The biaxial strain in its plane at which the film height of BiSbTe3 (single layer) reaches 7.085 Å, within 0.020 Å, is sought by calculations with PBEsol in VASP 6.6.1. Only the settings 0, +1.5, +3 and +4.5 % are available for runs.

A first run is made at 0 % and gives 7.431 Å.

The first run was made at one end of the available settings, and its value was too high. Only settings on one side remain, so +3 % was run next. It gave 7.198 Å.

By linear estimate, the target should be reached at about +4.5 %. The next run is therefore made at +4.5 %, which gives 7.080 Å.

With this, 7.085 Å is reached within the tolerance, and no further setting is tried.